Among 11 crystals of three elements, one with a mean nearest-neighbour distance of 2.733 Å is sought, within 0.030 Å. The mean nearest-neighbour distance comes from SOGGA11 runs in VASP 6.6.1, one candidate after the other.

Candidates with their known mean atomic mass:

```
candidate,structure,mean atomic mass (u)
Lu2BiN,P4/nmm,143
VAl2Mo5,P-4m2,73
Ga4BiP3,P-43m,73
NiPdB,P4/nbm,59
Sr2AuP,Heusler,101
V2GaC,P6_3/mmc,46
ScInN2,P4/nmm,47
Mg3BN3,P4/mmm,18
Lu2BiAs,P4/nmm,158
InFe6Pb5,Imm2,124
SiGe2Sn,P-4m2,73
```

Among crystals of three elements, a higher mean atomic mass has mostly gone with a larger mean nearest-neighbour distance in earlier results. The choice follows this trend.

The search starts with NiPdB, which gives 2.157 Å. Below the target. InFe6Pb5 has a higher mean atomic mass, 124 u, and gives 2.742 Å. The result lies within the tolerance, so this is the crystal being sought.